At which share of Si replaced by Ge does the lattice parameter c of Si2N2O (Cmc2_1) come to 4.936 Å, within 0.010 Å? This is answered with calculations in CP2K, using PBE. Calculations are available only at 0, 25, 75 and 100 %.

The first setting tried is 75 %. The calculation gives 5.108 Å. This value is too high. One run does not show which way to go. A second run is therefore made at 100 %. It gives 5.189 Å. Drawing a straight line through the last two results gives about 22 % for the target. The nearest setting available is 25 %. It yields 4.960 Å. The last step went the right way but not far enough. The next run is at 0 %, further on. It gives 4.894 Å. The settings 0 % and 25 % are neighbours. The target of 4.936 Å lies between their results. Neither result is within the tolerance. The closer one comes from 25 %, with 4.960 Å. A straight line between the two results reaches the target at about 16 %.